Picking one of the crystals of space group C222 that contain oxygen by its band gap

I was looking for one among 10 crystals of space group C222 that contain oxygen with a band gap of 4.224 eV, to within 0.200 eV. Each candidate was calculated in turn in VASP 6.6.1 using PBE. Before these runs, the structures had already been relaxed with PBEsol.

I already had the mean atomic mass for all candidates:

| candidate | mean atomic mass (u) |
|---|---|
| HfTi3O8 | 38 |
| ZrHfMo2O8 | 49 |
| HfSi2O6 | 37 |
| TiGe2O6 | 32 |
| ZrHf2TiO8 | 52 |
| TiSi2O6 | 22 |
| Zr2TiNbO8 | 38 |
| Ge2CO6 | 28 |
| Hf2SnO6 | 64 |
| ZrSi2O6 | 27 |

Earlier results for crystals of space group C222 that contain oxygen showed that those with a higher mean atomic mass mostly had a smaller band gap, so I used that to guide the choice.

I started with Zr2TiNbO8, which gave 0.000 eV.

Since the value was too low, I went for TiSi2O6, with a lower mean atomic mass of 22 u. It came out at 4.211 eV.

With this crystal inside the tolerance, the search was complete after two runs.